The aim of this experiment is to find the biaxial strain in the (001) plane at which LaCN2Cl (P2_1/m) has a density of 4.65 g/cm³, with a tolerance of 0.01 g/cm³. The runs use revTPSS in VASP. We can perform runs at -3.6, -2.4, -1.2 and 0 %, but at no other settings.

A first calculation at 0 % returns 4.47 g/cm³. So far the result is too low. It is known that stretching a crystal usually lowers its density. The search therefore continues with −2.4 %, and the calculation returns 4.59 g/cm³. A linear estimate from the last two points puts the target near −3.6 %, so the run is made at −3.6 %, the closest setting available, and gives 4.65 g/cm³. That is within the tolerance, and no further run is needed.